Calculations with CHGNet 0.3.0+D3(BJ) in the chgnet package are used to answer one question: at which biaxial strain in the (100) plane does Si3GeSeN4O (P1) reach a density of 3.92 g/cm³, within 0.01 g/cm³? Only a fixed set of settings can be run: -1.5, -0.75, 0, +0.75 and +1.5 %.

Our first run is at 0 %. It yields 3.88 g/cm³. Here the result is too low. Since stretching a crystal usually lowers its density, we can tell where to look rather than guess. The next run uses -1.5 %, and it yields 3.97 g/cm³. From the last two points, a straight line predicts the target at roughly -0.67 %. At -0.75 %, the nearest available setting, we get 3.92 g/cm³. The run at -0.75 % gives 3.92 g/cm³, which is close enough to 3.92 g/cm³. The search ends after three runs.